HfS2 (CdI2 type): choosing the share of Hf replaced by Sn to reach a given volume per atom

I searched for the share of Hf replaced by Sn at which the calculated volume per atom of HfS2 (CdI2 type) equals 22.98 Å³ within 0.01 Å³. All runs used r2SCAN+D3(BJ) in the unnamed code. I could run the calculations only at the following settings: 0, 25, 50, 75 and 100 %.

The starting point was 0 %, where the value came out as 22.35 Å³. At the extreme setting used first, the result came out too low. This left settings on one side only, and the following run, at 25 %, gave 22.67 Å³. A straight line through the last two runs reaches the target at about 49 %. The nearest available setting is 50 %, and it gave 22.88 Å³. Since the value moved toward the target but fell short, I went further, to 75 %, and obtained 22.98 Å³. Since this value lies within the tolerance, no further runs were needed, and the search took four runs in total.